Searching for a wanted density across crystals of two elements

Which of these 9 crystals of two elements has a density of 12.812 g/cm³, to within 0.300 g/cm³? To find out, we calculate the density for one candidate at a time, using revPBE in SIESTA.

For each candidate, the mean atomic mass is already available. The table below lists it.

```
candidate           mean atomic mass (u)
GaSb (zinc blende)                  95.7
Al2Cu (CdI2 type)                   39.2
LaH3 (Fm-3m)                        35.5
TiO2 (P6_222)                       26.6
HfC (P6_3/mmc)                      95.3
IrO2 (rutile)                       74.7
Al2Ir (P4/mmm)                      82.1
CaPt5 (P6/mmm)                     169.2
LaBi (rock salt)                   173.9
```

When we choose among the candidates, a pattern from earlier results helps. In crystals of two elements, those with a higher mean atomic mass mostly also have a higher density.

1. To begin, we calculate Al2Cu and obtain a density of 4.361 g/cm³.
2. Too low, so next comes CaPt5 with a higher mean atomic mass of 169.2 u, giving 14.926 g/cm³.
3. The result is above the target. Moving to a lower mean atomic mass leads to GaSb, whose mean atomic mass is 95.7 u. The calculation gives 5.064 g/cm³.

The search has now run its course without finding the crystal it was looking for. Based on the results and the rule we followed, the mean atomic mass of that crystal should lie between 95.7 u and 169.2 u. The remaining candidates all lie outside this range. For reference, the closest result was that of CaPt5, at 14.926 g/cm³.